To see at which biaxial strain in the (001) plane Y2TeO2 (I4/mmm) attains an effective electron mass of 1.75 mₑ, within 0.01 mₑ, we run a sequence of calculations with r2SCAN in GPAW 26.7.0. The calculations are limited to a fixed set of settings, namely -1, 0, +1 and +2 %, and no values in between are available.

The first run, at 0 %, gives 1.71 mₑ.

That is too low, and from one run we cannot tell which way to go. So we try -1 % as well, which gives 1.78 mₑ.

Between the neighbouring settings -1 % and 0 % the result passes the target of 1.75 mₑ, yet neither run falls within the tolerance. The best we have is -1 %, which gives 1.78 mₑ. If we interpolate linearly, the target corresponds to about -0.6 %.